**Selecting among point defects in crystals that contain oxygen by change in volume per atom**

Goal: a change in volume per atom of 4.30 %, within 0.20 %, among 10 point defects in crystals that contain oxygen. Candidates are calculated singly with r2SCAN+D3(BJ) in the unnamed code. Previous calculations supply the distance to the site's neighbours for all candidates. They are collected in the following table.

| candidate | crystal structure | defect | mean distance to neighbours (Å) |
|---|---|---|---|
| Bi2S2O | P4/nmm | 12.5% Te | 3.01 |
| CaZnC2O6 | R-3 | Al-doped, cell of 40 atoms | 1.76 |
| V2O5 | Pmmn | Zr-doped, cell of 28 atoms | 2.07 |
| CdSn5O6 | Pmm2 | 8.33% N | 2.15 |
| CdSnO3 | Pnma | 4.17% Se | 2.45 |
| ZnSn3O4 | I4mm | Al-doped, cell of 32 atoms | 1.81 |
| Al4Bi2O9 | Pbam | P-doped, cell of 30 atoms | 2.43 |
| SrBi2O6 | P-31m | Se-doped, cell of 27 atoms | 2.63 |
| Ba2LaTaO6 | R-3 | Mo-doped, cell of 40 atoms | 1.98 |
| SrTiO3 | I4/mcm | Zr-doped, cell of 40 atoms | 2.59 |

Earlier results for point defects in crystals that contain oxygen show that those with a larger distance to the site's neighbours mostly have a larger change in volume per atom. This guides the choice of the next candidate.

The first candidate is CdSn5O6 with 8.33% N, with a change in volume per atom of 1.24 %. The value falls short of the target. A crystal with a larger distance to the site's neighbours is next, Se-doped SrBi2O6 with 2.63 Å, and it gives 4.35 %. That meets the tolerance. The search ends here after two runs.